## Finding the biaxial strain in the (0001) plane that gives ScGeSbTe4 (R3m) a chosen mean nearest-neighbour distance

Problem: find the biaxial strain in the (0001) plane for which the calculated mean nearest-neighbour distance of ScGeSbTe4 (R3m) lies within 0.0020 Å of 2.9139 Å. Method: rev-vdW-DF2, in VASP. Only the following settings are available for runs: -1.6, -0.8, 0, +0.8 and +1.6 %.

The first run, at −0.8 %, gives 2.9051 Å.

Because stretching a crystal usually moves its atoms apart, a result that is too low points toward 0 %. Running at 0 %, we obtain 2.9127 Å. This result is close enough to the target of 2.9139 Å, and we stop here after two runs.